# Worked example: the pressure at which TaNb2VN4 (R3m) reaches a given lattice parameter a

For TaNb2VN4 (R3m) we seek the pressure that brings its lattice parameter a to 3.118 Å, allowing a tolerance of 0.001 Å. The calculations are run with PET-OMat-S in UPET. We are restricted to the settings 0, 1.5, 3 and 4.5 GPa, since runs are possible at these and at no others.

A first calculation at 0 GPa yields 3.137 Å. Our value is too high at this stage. Since pressure usually shortens the lattice parameters, the next setting to try is 1.5 GPa, and it gives 3.131 Å. From a linear estimate, about 4.7 GPa should hit the target. The closest available setting is 4.5 GPa, and its result is 3.118 Å. This meets the target of 3.118 Å within the tolerance, and the search ends after three runs.